**Finding the pressure that gives NbN (WC type) the wanted volume per atom**

The question is at which pressure the volume per atom of NbN (WC type) reaches 10.777 Å³, within 0.020 Å³. I answered it with PBE calculations in CP2K 2026.2. I can only run it at 0, 2.5, 5 and 10 GPa.

Starting at 0 GPa, I got 10.944 Å³. The current value is too high. The relevant fact here is that pressure lowers the volume per atom. Following it, the next setting is 2.5 GPa. That run gives 10.859 Å³. Drawing a straight line through the last two points puts the target near 4.9 GPa. The nearest setting I can use is 5 GPa. It gives 10.778 Å³. That result meets the target within the tolerance. No further runs are needed.